Target: a change in volume per atom of -1.7 % for KLaHf2O6 (Fm-3m), within 0.2 %. Setting varied: pressure. Each run is calculated with r2SCAN in the unnamed plane-wave code. The workflow accepts 3, 6, 9 and 12 GPa as settings and no others.

The search starts at 9 GPa, where the result is -4.4 %. The value is below the target, and the direction is not yet known. A second run is made at 12 GPa, giving -5.7 %. From the last two runs, a linear estimate places the target at about 2.8 GPa. At 3 GPa, the nearest setting available, the result is -1.6 %. This is within the tolerance of the target, and the search ends after three runs.